The task is to find the biaxial strain in the (0001) plane at which SiO2 (P3_221) has a volume per atom of 12.07 Å³, to within 0.04 Å³. The calculations use non-SCC DFTB in DFTB+. The choice of settings is limited to -1, 0, +1 and +2 %.

At 0 %, the first calculation yields 12.29 Å³. So far the result is too high. We know that stretching a crystal usually gives it more volume. This points to -1 % as the next setting, which gives 12.06 Å³. This falls within the tolerance. The search is complete after two runs. For exactly 12.07 Å³, interpolation between the runs gives a setting of about -0.96 %.